For ZrVTe8 (P422), a formation energy of -0.602 eV/atom is wanted, with a tolerance of 0.020 eV/atom. The share of Te replaced by S is changed from run to run, and the formation energy is calculated each time with PBEsol in VASP. For this question, the settings at which runs can be carried out are 0, 62.5, 87.5 and 100 %, and no others.

First, the calculation is run at 62.5 %, giving -0.568 eV/atom. The result is too high, but with only one run it is not known which way the setting should be changed. A second run is therefore made at 100 %, and -0.718 eV/atom is obtained.

Since the target falls between the values found at 62.5 % and 100 %, a setting between them is chosen next: 87.5 %. This gives -0.661 eV/atom. The target of -0.602 eV/atom lies between the results for the neighbouring settings 62.5 % and 87.5 %, but neither result is within the tolerance. No setting meets the target. The closest is 62.5 %, with -0.568 eV/atom. A straight line between the two results reaches the target at about 72 %.

The table below summarises the runs described above, listed in the order in which they were performed.

```
share replaced (%)  formation energy (eV/atom)
62.5                                    -0.568
100                                     -0.718
87.5                                    -0.661
```